Finding the strain along [0001] under uniaxial stress that gives Hf2Ti2CN3 (R-3m) a set volume per atom

This section looks at the volume per atom of Hf2Ti2CN3 (R-3m). We look for the strain along [0001] under uniaxial stress where it equals 11.113 Å³, within 0.010 Å³. All runs use SevenNet-l3i5 in SevenNet 0.13.0. The runs are limited to 0, +1.5, +3 and +4.5 %.

The first run is at 0 %. It gives 10.900 Å³. The result was too low, so the setting had to change. From physics, stretching a crystal usually gives it more volume. This points to +1.5 %, which gave 10.972 Å³. Fitting a straight line to the last two runs, we expect the target at about +4.4 %. We run at +4.5 %, as close as we can get. The result is 11.116 Å³. This result is within the tolerance. The search took three runs in total.